With LDA in GPAW, the effective electron mass of 14 crystals that contain indium is calculated in turn to find one within 0.010 mₑ of 0.065 mₑ. Earlier calculations give the minimum direct gap of each candidate:

| candidate | minimum direct gap (eV) |
|---|---|
| AlInO3 (R32) | 3.05 |
| In4SeS3 (P3m1) | 0.61 |
| AlGa2InS6 (R3) | 1.18 |
| Al2InSb2As (Imm2) | 0.60 |
| LiInO2 (I4_1/amd) | 2.84 |
| Al2In2SbAs3 (Pm) | 0.36 |
| NaInF4 (R-3m) | 4.53 |
| AlIn2AsP2 (I-4m2) | 0.91 |
| Al2GaInS6 (R3) | 1.83 |
| GaInSe2 (P6_3mc) | 0.38 |
| GaInSe3 (Cm) | 0.56 |
| InAlN2 (P3m1) | 1.10 |
| Y3In5N8 (Cmm2) | 1.19 |
| AlGa2InAs4 (P-4m2) | 0.43 |

Among crystals that contain indium, a larger minimum direct gap mostly goes with a larger effective electron mass, according to earlier results. The search uses this. The first candidate is AlInO3, with an effective electron mass of 0.279 mₑ. This is above the target. A candidate with a smaller minimum direct gap should help, and InAlN2 has one, at 1.10 eV. Its result is 0.164 mₑ. The value is too high, so Al2In2SbAs3 is tried next for its smaller minimum direct gap of 0.36 eV. It gives 0.038 mₑ. A straight line through the last two results puts the target at a minimum direct gap of about 0.52 eV. Of the crystals left, GaInSe3 comes nearest (0.56 eV), and it gives 0.181 mₑ. This is more than the target, which points toward a smaller minimum direct gap. GaInSe2, with 0.38 eV, gives 0.071 mₑ. That meets the target of 0.065 mₑ, and the search stops after five runs.